Determination of the biaxial strain in the (0001) plane at which NaLi5P2 (P3m1) attains a prescribed in-plane stress

At which biaxial strain in the (0001) plane does the in-plane stress of NaLi5P2 (P3m1) come to -1.940 GPa, within 0.200 GPa? Calculations with PET-OMAD-S, carried out in UPET 0.3.1, are used to answer this. Calculations can be carried out only at the following settings: -2, -1, +1 and +2 %.

The first run, at +2 %, gives 1.724 GPa. It is known that more stretching needs more tensile stress. As the value so far is too high, the next setting lies on the side this indicates, and the run at -1 % gives -0.974 GPa. The straight line through the two most recent results meets the target at roughly -2.1 %. At -2 %, the nearest setting available, the result is -2.059 GPa. This is within the tolerance, and the search ends here.